Which of the 15 crystals that contain aluminium has a maximum zone-centre phonon frequency without LO shift of 693.03 cm⁻¹? A result within 20.00 cm⁻¹ is accepted, and the maximum zone-centre phonon frequency without LO shift is obtained for each candidate separately from PET-MAD-S 1.6 calculations in UPET.

The search is guided by the mean atomic mass, which is known for each candidate and given in the table below.

<table>
<tr><th>candidate</th><th>mean atomic mass (u)</th></tr>
<tr><td>Sc2AlN3 (I4/mmm)</td><td>26.5</td></tr>
<tr><td>Nb4Al2CN (P-3m1)</td><td>56.5</td></tr>
<tr><td>Al3AsP2 (Pmm2)</td><td>36.3</td></tr>
<tr><td>Al3In2As3P2 (R3m)</td><td>59.7</td></tr>
<tr><td>Al3Sb2As (I-4m2)</td><td>66.6</td></tr>
<tr><td>Li2ZnAl (Heusler)</td><td>26.6</td></tr>
<tr><td>Al2Ga2InN5 (Imm2)</td><td>37.8</td></tr>
<tr><td>Ga3AlN4 (Cmmm)</td><td>36.5</td></tr>
<tr><td>Ti2TaAl10W3 (P4mm)</td><td>68.6</td></tr>
<tr><td>Al3Te4 (Fd-3m)</td><td>84.5</td></tr>
<tr><td>SrAl2GaSi (P-3m1)</td><td>47.9</td></tr>
<tr><td>Al2W4CN (P-3m1)</td><td>101.9</td></tr>
<tr><td>ScAlGaN3 (P3m1)</td><td>30.6</td></tr>
<tr><td>Nb6AlAs (Pm-3)</td><td>82.4</td></tr>
<tr><td>ScAlGa2N4 (Pm)</td><td>33.4</td></tr>
</table>

For crystals that contain aluminium, earlier results indicate that the maximum zone-centre phonon frequency without LO shift is mostly lower where the mean atomic mass is higher. This trend is used in choosing the next candidate.

Sc2AlN3 is calculated first. The result is 730.95 cm⁻¹. As the result is too high, ScAlGaN3 is taken next, its mean atomic mass of 30.6 u being higher. The calculation gives 740.65 cm⁻¹. The result for ScAlGaN3 has moved away from the target, contrary to the rule of thumb, so the mean atomic mass is evidently not all that matters. The search is nevertheless continued. A value above the target calls for a crystal with a higher mean atomic mass. The choice falls on Ga3AlN4 (36.5 u), which yields 684.46 cm⁻¹. This crystal meets the target within the tolerance, and no further candidates are examined after three runs.